We have been determining, by calculation with PET-OMat-S in UPET 0.3.1, which biaxial strain in the (0001) plane gives NaScO2 (R-3m) a volume per atom of 12.32 Å³ to within 0.04 Å³. The set of settings we were able to run comprises 0, +1.5, +3 and +4.5 % and nothing else.

The search opened with a run at 0 %, which gave 12.02 Å³. The value obtained so far was too low, and since stretching a crystal usually gives it more volume, the search moved to +3 %, which gave 12.60 Å³.

A straight line through the last two runs reaches the target at about +1.6 %. The nearest available setting is +1.5 %, and the run there gave 12.31 Å³. Since this is within the tolerance, the search was complete.